The task is to locate the biaxial strain in the (0001) plane for which the mean nearest-neighbour distance of YScAlN3 (P3m1) equals 2.1970 Å, with a tolerance of 0.0020 Å. All runs use PBEsol in Quantum ESPRESSO 7.5. Because the runs were restricted to -3, -2, -1 and 0 %, intermediate settings are not considered here.

The first run, at -2 %, gives 2.1845 Å. As the result is too low and stretching a crystal usually moves its atoms apart, the search moves to 0 %. That run gives 2.2095 Å. From a straight line through the latest two points, the target is expected at about -1.0 %. The next run therefore uses -1 %, the closest available setting, and yields 2.1970 Å. With this value inside the tolerance, no further runs are needed.